We want to find the strain along [0001] under uniaxial stress at which the Fermi velocity of NbMoN2 (P-3m1) reaches 6.12 ×10⁵ m/s, within 0.01 ×10⁵ m/s. We answer this with calculations using PBE in FLEUR MaX-R8.1. The structures used here come from an earlier relaxation with PBEsol. The runs are limited to -3, -2, -1 and 0 %.

We start at -2 %. The result is 6.07 ×10⁵ m/s.
This is below the target. We cannot yet tell which way to move. A second run at 0 % gives 6.15 ×10⁵ m/s.
We draw a straight line through the last two results. It meets the target at about -0.8 %. So we run at -1 %, the closest available setting, and get 6.12 ×10⁵ m/s.
That is close enough to the target of 6.12 ×10⁵ m/s. The search stops here.